## Search for a given ionisation energy among films with (110) faces

The question addressed here is which of 11 films with (110) faces has an ionisation energy of 3.86 eV, within 0.20 eV. The ionisation energy is calculated for one candidate at a time with r2SCAN in the unnamed plane-wave code. Previous calculations have established the band gap of each candidate, and these values are summarized in the table.

| candidate | crystal structure | film | band gap (eV) |
|---|---|---|---|
| CuBSe2(110) | I-42d | 9.3 Å | 1.341 |
| HC2N3(110) | Cmc2_1 | 7.7 Å | 3.381 |
| ScAlN2(110) | P4/mmm | 10.7 Å | 1.737 |
| Ba3ZnN2O(110) | P4/mmm | 5.7 Å | 0.927 |
| HfSiO4(110) | I4_1/amd | 11.7 Å | 5.167 |
| Li2S(110) | antifluorite | 8.1 Å | 4.132 |
| CdSe(110) | rock salt | 4.0 Å | 1.258 |
| LaSO(110) | Cmce | 13.4 Å | 2.070 |
| NbBiO4(110) | Cmc2_1 | 11.3 Å | 3.048 |
| Rb2Se(110) | antifluorite | 11.5 Å | 2.012 |
| Ca2Ge3O8(110) | C2/m | 5.1 Å | 3.798 |

Prior results for films with (110) faces suggest that the ionisation energy is mostly higher where the band gap is larger, and the search makes use of this relation. Starting with Ba3ZnN2O(110), the calculated ionisation energy amounts to 2.14 eV. This result is too low, so a crystal with a larger band gap is taken next: LaSO(110), whose band gap is 2.070 eV. It gives 3.70 eV. Accordingly, this is the crystal sought, and no further candidates need to be examined.